The goal is a minimum direct gap of 0.59 eV for GeSb2Te2S2 (R3m), within 0.01 eV, by adjusting the biaxial strain in the (0001) plane. The runs below were done with rev-vdW-DF2 in VASP. Only the following settings can be run: 0, +1, +2 and +3 %.

A first run at 0 % comes out at 0.66 eV. At an end of the range, the first value was too high. There is nothing further out to try, so the search steps inward to +2 %, where the value is 0.54 eV.

The linear estimate from the last two runs is about +1.2 %. The nearest setting I can use is +1 %, and it gives 0.60 eV. That counts as a match for the target, and the search is finished after three runs.